The aim is to find the biaxial strain in the (0001) plane that brings the volume per atom of NbW2MoS8 (P3m1) to 16.845 Å³, to within 0.060 Å³. Each run is a calculation with PBE+D3(BJ) in GPAW. Calculations are available only at -3, -2, -1 and 0 %.

The search begins at 0 %, which gives 17.619 Å³. So far the value is too high. It is known that stretching a crystal usually gives it more volume, and this points to -2 % as the next setting. The calculation there gives 17.025 Å³.

A straight line through the last two runs reaches the target at about -2.6 %. The nearest available setting is -3 %, which gives 16.737 Å³. Neither -3 % nor -2 % gives a result within the tolerance, even though they are neighbours and the target of 16.845 Å³ lies between their results. The closer one is -3 %, at 16.737 Å³. A straight-line estimate puts the target at about -2.6 %.